**The Young's modulus of crystals that contain aluminium: finding a suitable crystal**

Our task is to find, among 15 crystals that contain aluminium, a crystal whose Young's modulus equals 149.05 GPa within 7.00 GPa. Calculations with PBEsol in VASP are carried out for one candidate at a time.

The formation energy of each candidate is known from earlier calculations and is listed in the following table.

```
candidate        structure  formation energy (eV/atom)
Al3Pt                Pm-3n                       -0.53
Al2SeS              Pmn2_1                       -0.70
AlCuAu2              I-4m2                       -0.29
Al2GaInSb4            P3m1                       -0.08
GaAlAs2             P4/mmm                       -0.14
Al2In3P5             I-4m2                       -0.34
AlN                    R3m                       -1.51
GaAlSb2              I-42d                       -0.11
AlFe2W             Heusler                       -0.25
Al2GaP2N                Cm                       -0.62
AlCuRu        half-Heusler                        0.25
La2Al3Ga3Pd4        P6/mmm                       -0.82
Al2Ni                P-3m1                       -0.31
Al2TeC               I-42d                       -0.15
AlGaAg2O4            P-3m1                       -1.69
```

Since earlier results for crystals that contain aluminium show that a higher formation energy mostly accompanies a lower Young's modulus, we let the formation energy guide the choice.

1. The search starts at GaAlSb2, whose calculated Young's modulus is 75.56 GPa.
2. Since the value is too low, the next candidate should have a lower formation energy. We choose Al2GaP2N (-0.62 eV/atom), which gives 151.59 GPa.

This meets the requirement, and the search is complete after two runs.